This search looks for the pressure that brings the volume per atom of Hf3Pt (P6_3/mmc) to 18.993 Å³ within 0.100 Å³. All runs use PBE in CP2K. We can run the calculations at 0, 2.5, 5 and 10 GPa, and at no other settings.

The search begins at 0 GPa, which gives 19.923 Å³.

So far the result is too high. It is known that pressure lowers the volume per atom. Following this, the search moves to 5 GPa and obtains 19.253 Å³.

Next comes 10 GPa, further along the same direction, because the last step was too small. The result is 18.674 Å³.

No available setting gives a result within the tolerance. The target 18.993 Å³ falls between the results for 5 GPa and 10 GPa, two neighbours, and 5 GPa comes closest at 19.253 Å³. Interpolating in a straight line gives about 7.2 GPa.

For reference, all runs carried out so far are collected here in the order they were made.

```
pressure (GPa),volume per atom (Å³)
0,19.923
5,19.253
10,18.674
```